The aim is to find the biaxial strain in the (001) plane at which the mean nearest-neighbour distance of TiMoS3 (P2_1/m) reaches 2.3825 Å, within 0.0008 Å. Calculations with r2SCAN in VASP 6.6.1 are used to answer this. Calculations are available only at the settings -2.25, -1.5, -0.75 and 0 %.

At 0 %, the first calculation yields 2.3925 Å.
It is established that stretching a crystal usually moves its atoms apart. Since the value so far is too high, the search moved to -1.5 %, where the calculation gave 2.3847 Å.
From the last two runs, a linear estimate puts the target at roughly -1.92 %. At -2.25 %, the nearest setting available, the result is 2.3807 Å.
The search ends without a suitable setting. The target of 2.3825 Å falls between the results for the neighbouring settings -2.25 % and -1.5 %, yet both lie outside the tolerance. The nearest result is that of -2.25 %, at 2.3807 Å, and linear interpolation places the target at about -1.91 %.